This search goes through 12 crystals of the Cu3Au type to find one with an elastic constant C11 of 119 GPa within 10 GPa. The calculations use optB88-vdW in VASP, one crystal at a time.

The table below gives the volume per atom of the candidates, as obtained in earlier calculations.

\begin{tabular}{lr}
\hline
candidate & volume per atom (Å³) \\
\hline
FeCo3 & 10.972 \\
FeIr3 & 14.082 \\
AgAu3 & 17.832 \\
TiCu3 & 13.474 \\
MgAg3 & 17.702 \\
YGa3 & 19.560 \\
HfIr3 & 15.652 \\
YSn3 & 26.342 \\
Co3W & 11.556 \\
Fe3As & 12.520 \\
TiNi3 & 11.666 \\
YPb3 & 29.035 \\
\hline
\end{tabular}

Since earlier results for crystals of the Cu3Au type show that a larger volume per atom mostly goes with a lower elastic constant C11, the volume per atom serves as a guide in this search.

For YSn3, the first crystal calculated, the result is 69 GPa. Since the value is too low, the next candidate is YGa3, with a smaller volume per atom of 19.560 Å³. Its result is 114 GPa. This crystal therefore meets the requirement, which completes the search.